## Search for the strain along [0001] under uniaxial stress that gives ScAlN2 (R3m) a target mean nearest-neighbour distance

The question is at which strain along [0001] under uniaxial stress the mean nearest-neighbour distance of ScAlN2 (R3m) reaches 1.961 Å, within 0.001 Å. Calculations with PET-MAD-S 1.6 in UPET answer it. Runs are possible only at the following settings: 0, +1, +2 and +3 %.

Run 1: 0 %. Result: 1.943 Å.

The last result was too low. It follows from physics that stretching a crystal usually moves its atoms apart. The search accordingly proceeds to +2 %. The run gives 1.955 Å.

A straight line through the last two runs reaches the target at about +3.0 %. The nearest available setting is +3 %. It gives 1.961 Å.

The condition is fulfilled. No further runs are needed.